At which pressure does the density of CoNi2B3 (C2/m) reach 7.426 g/cm³, within 0.008 g/cm³? This is answered by calculations with r2SCAN in VASP. The possible settings for a run are limited to 0, 1.5, 3 and 6 GPa, so the answer has to be found among these values.

At 0 GPa, the starting point, the calculation gives 7.403 g/cm³.

The present result is too low, and pressure raises the density. This points to 1.5 GPa as the next setting. There the value comes out at 7.442 g/cm³. The search ends without a match. Between 0 GPa and 1.5 GPa there is no further setting, and the target of 7.426 g/cm³ lies between their results. Neither is close enough. The nearer result belongs to 1.5 GPa, namely 7.442 g/cm³. Interpolating linearly, the target would be reached at about 0.9 GPa.